The aim is a crystal with a maximum zone-centre phonon frequency without LO shift of 285 cm⁻¹, within 20 cm⁻¹, chosen from 9 crystals that contain yttrium. Candidates are calculated one by one with PET-OMat-S in UPET 0.3.1. For each candidate the bulk modulus is already available from earlier calculations. I list them here.

| candidate | bulk modulus (GPa) |
|---|---|
| YScAlN3 (C2/m) | 177.17 |
| Na3CaYTe4 (P-43m) | 26.19 |
| PrY (R-3m) | 33.95 |
| YAl3O6 (R3) | 182.67 |
| YCd2Si2 (P-3m1) | 65.62 |
| YFe2ReSi2 (Cmmm) | 149.64 |
| YGaIn2O6 (P-6m2) | 141.13 |
| Y4InN5 (R-3m) | 153.83 |
| Y3TiO6 (P-62m) | 105.82 |

I rely on a pattern seen earlier for crystals that contain yttrium: those with a higher bulk modulus mostly show a higher maximum zone-centre phonon frequency without LO shift. I start with Y3TiO6, whose maximum zone-centre phonon frequency without LO shift comes out at 613 cm⁻¹. That is too high, so I turn to a crystal with a lower bulk modulus: Na3CaYTe4, at 26.19 GPa. It gives 217 cm⁻¹. A straight line through the last two results puts the target at a bulk modulus of about 39.86 GPa. Of the crystals left, PrY comes nearest, at 33.95 GPa, and it gives 103 cm⁻¹. The result for PrY moved away from the target, against the rule of thumb, so the bulk modulus is not all that matters. I carry on with the search. Since the value lies below the target, I choose a crystal with a higher bulk modulus. This is YCd2Si2 (65.62 GPa), which gives 272 cm⁻¹. This is near enough to 285 cm⁻¹, and I take this crystal as the one sought.